For V3Sb2 (R-3m), the question is which share of Sb replaced by Bi gives a density of states near the Fermi level of 0.826 states/eV per atom, with a tolerance of 0.002 states/eV per atom. The runs use r2SCAN in VASP. Calculations are available only at 0, 25, 50, 75 and 100 %.

The first run, at 50 %, gives 0.820 states/eV per atom. As the value falls short of the target and the direction is not yet known, the next run is at 0 %. It gives 0.708 states/eV per atom. The last step went the wrong way, so the next run is at 75 %, on the other side. It gives 0.827 states/eV per atom. The target is reached within the tolerance, and the search finishes here.